This search covers 11 crystals of three elements. The target is a minimum optical phonon frequency of 74.4 cm⁻¹, within 1.0 cm⁻¹. We run PET-OMat-S in UPET for one candidate at a time. Earlier calculations provide one more number per candidate, the bulk modulus. See the table.

| candidate | structure | bulk modulus (GPa) |
|---|---|---|
| TaNbBi2 | Imm2 | 110.32 |
| NiPdSi2 | Pmmn | 159.18 |
| CeAg2As2 | P-3m1 | 75.19 |
| CrCoSb4 | Fdd2 | 67.78 |
| Hf3NbO8 | Amm2 | 169.66 |
| CdHg5S6 | C2 | 13.98 |
| Fe2CoPt5 | P4/mmm | 174.00 |
| ReBC | P6_3mc | 364.52 |
| HfNbN | P4/nmm | 209.64 |
| InPd2Sb | Pmn2_1 | 90.83 |
| HfTiGe2 | P4/mmm | 111.87 |

For crystals of three elements, earlier results show that a higher bulk modulus mostly goes with a higher minimum optical phonon frequency. We use this to pick the next candidate.

The search begins with CeAg2As2, which gives 69.6 cm⁻¹. The result is too low. Next comes a crystal with a higher bulk modulus. We take TaNbBi2 (110.32 GPa) and get 73.9 cm⁻¹. TaNbBi2 gives 73.9 cm⁻¹. This meets the target of 74.4 cm⁻¹. It took two runs.